**Finding a target minimum direct gap among crystals that contain aluminium**

We have 9 crystals that contain aluminium. We want one whose minimum direct gap is 0.8 eV, give or take 0.1 eV. The minimum direct gap comes from HSEsol calculations in VASP, one crystal after another. The atomic positions and cells were first relaxed with PBEsol. We already have the mean atomic mass for all candidates. They are listed here.

| candidate | mean atomic mass (u) |
|---|---|
| Al3SbAs2 (Imm2) | 58.76 |
| Al2O3 (R-3c) | 20.39 |
| Al2BiSb (R3m) | 96.18 |
| Sc2AlBiO6 (R3) | 42.19 |
| Sc2AlGaN4 (P3m1) | 30.33 |
| ScAl4InN6 (Cm) | 29.31 |
| ScAlInN3 (P3m1) | 38.13 |
| Al3Sb2As (Imm2) | 66.56 |
| AlIn5As6 (Cm) | 87.55 |

Earlier results for crystals that contain aluminium show that a higher mean atomic mass mostly goes with a smaller minimum direct gap. This guides the choice.

The search begins with Al3SbAs2, which gives 1.7 eV. The result is above the target. Next: a crystal with a higher mean atomic mass, namely Al3Sb2As (66.56 u). Result: 1.8 eV. The result for Al3Sb2As moved away from the target. This goes against the rule of thumb. So mean atomic mass is not all that counts. The search goes on. Since the result is too high, we choose a crystal with a higher mean atomic mass. This is AlIn5As6, at 87.55 u. Its result is 0.7 eV. This is the crystal we wanted. It took three runs.